## Choice of the pressure for a given mean nearest-neighbour distance of LiCoSeO (R3m)

The aim is to find the pressure at which LiCoSeO (R3m) has a mean nearest-neighbour distance of 2.0570 Å, to within 0.0010 Å. Calculations use PBEsol in Quantum ESPRESSO. The choice of setting is limited to 0, 1.5, 3, 4.5 and 6 GPa.

The search begins at 3 GPa, which gives 2.0639 Å.

The value so far is too high. Since pressure usually brings the atoms closer together, the next setting is 4.5 GPa. It gives 2.0575 Å.

The target is met within the tolerance, and the search is complete.